We want the strain along [1-100] under uniaxial stress at which SiC (P6_3mc) has a uniaxial stress of -6.84 GPa, to within 0.70 GPa, and we find it with PET-MAD-S 1.6+D3(BJ) calculations in UPET. Runs are possible at -1.6, -0.8, +0.8 and +1.6 %, and at no other settings.

We start at +0.8 % and get 3.53 GPa. With the current value too high, we can use a simple physical fact. More stretching needs more tensile stress. Following this, the search moves to -1.6 % and obtains -6.85 GPa. That is close enough, and the search ends. Interpolated between the runs, the precise point for -6.84 GPa lies near -1.598 %.